At which strain along [100] under uniaxial stress does the uniaxial stress of Hf3TiO8 (Immm) come to 11.040 GPa, within 1.000 GPa? The question was answered with PET-OMat-S calculations carried out in UPET. Runs are available at -3, -1.5, +1.5 and +3 % and at no other settings, which means the setting in question can only be one of these.

The first run, at −3 %, gives −11.749 GPa. It is known that more stretching needs more tensile stress. With the current value too low, this pointed the search toward +1.5 %, and the run there gave 5.453 GPa. From a straight line through the last two runs, the target should be reached at about +3.0 %. The next run is therefore made at +3 %, the nearest setting available, and gives 10.419 GPa. The result is within the tolerance of the target, which concludes the search.